### Tuning the density of CdSiSbN (P3m1) by means of the pressure

At what pressure does the density of CdSiSbN (P3m1) reach 5.751 g/cm³, to within 0.007 g/cm³? This is answered with a series of LDA calculations in CP2K 2026.2. No intermediate settings are available, as runs are limited to 0, 0.5, 1 and 1.5 GPa.

Starting at 0 GPa gives a value of 5.665 g/cm³. At this point the result is too low. It is known that pressure raises the density, so the search moves to 1 GPa, obtaining 5.737 g/cm³.

Since the value has moved towards the target but not reached it, 1.5 GPa is tried next, with a result of 5.772 g/cm³. Between 1 GPa and 1.5 GPa, which are neighbours among the available settings, the result passes through 5.751 g/cm³ without either run landing within the tolerance. The closest result is 5.737 g/cm³, from 1 GPa. Interpolating linearly gives an estimate of about 1.20 GPa.